At which pressure does the basal-plane Drude plasma energy of TiAl (P4/mmm) come to 5.56 eV, within 0.02 eV? Calculations with r2SCAN, run in the unnamed code, are used to find out. Runs can be carried out at 0, 5, 10, 15 and 20 GPa, and nowhere in between.

Starting at 0 GPa, the result is 5.18 eV. With the first result too low at an end of the range, only one side of the settings was left to try. Setting 5 GPa came next and yielded 5.32 eV. On a linear estimate from the two latest runs, the target lies near 13.6 GPa. The nearest setting is 15 GPa, giving 5.56 eV. The result is within the tolerance, and no further runs are needed.